Finding the pressure that gives Sc2TiPbO6 (R32) a wanted band gap

Using HSE06 in VASP 6.6.1, we calculate the band gap of Sc2TiPbO6 (R32) at several values of the pressure until it reaches 2.418 eV, within 0.009 eV. All structures had been relaxed with r2SCAN before the properties were calculated with a different method. Here the available settings are 0, 3, 6 and 9 GPa, and results exist for no others.

At 0 GPa, the first run gives a value of 2.547 eV. We started at one end of the available settings, and the value there is too high. Only the settings on the opposite side can help, so the next run uses 3 GPa and yields 2.477 eV. Drawing a straight line through the last two results, we expect the target near 5.5 GPa. We therefore run at 6 GPa, the closest available setting, and obtain 2.417 eV. Since this lies within the tolerance of the target value, we stop here, having made three runs in total.

In order of execution, the runs just described are summarised below.

| pressure (GPa) | band gap (eV) |
|---|---|
| 0 | 2.547 |
| 3 | 2.477 |
| 6 | 2.417 |